This search looks for the pressure that brings the basal-plane product of resistivity and mean free path of WSi2 (I4/mmm) to 52.15 ×10⁻¹⁶ Ω m², within 0.20 ×10⁻¹⁶ Ω m², using PBEsol in GPAW 26.7.0. Possible settings: 0, 4, 8, 12 and 16 GPa only.

A first calculation at 0 GPa yields 52.65 ×10⁻¹⁶ Ω m². 8 GPa comes next, because the first run, made at an extreme setting, gave too high a value and left settings on one side only. Result: 50.33 ×10⁻¹⁶ Ω m². With the target between the values at 0 GPa and 8 GPa, the run at 4 GPa gives 51.48 ×10⁻¹⁶ Ω m². No setting meets the target of 52.15 ×10⁻¹⁶ Ω m². The results of 0 GPa and 4 GPa, neighbouring settings, lie on either side of it, but neither is within the tolerance. Closest is 0 GPa, with 52.65 ×10⁻¹⁶ Ω m². A straight line between the two results reaches 52.15 ×10⁻¹⁶ Ω m² at about 1.7 GPa.